For ZnHgSeS (Pmm2), the question is which biaxial strain in the (001) plane brings the density to 6.596 g/cm³, within 0.010 g/cm³. This is answered by calculations with SCAN in VASP. Runs are limited to -3, -1.5, 0, +1.5 and +3 %, and no intermediate settings are available.

Starting at 0 %, we obtain 6.540 g/cm³. So far the value is too low. It is known that stretching a crystal usually lowers its density. The search therefore moves to −3 %, which gives 6.674 g/cm³. Drawing a straight line through the two most recent points gives about −1.3 % for the target. The closest setting we can use is −1.5 %, and it yields 6.596 g/cm³. The deviation from the target is now within the tolerance. In all, three runs were made.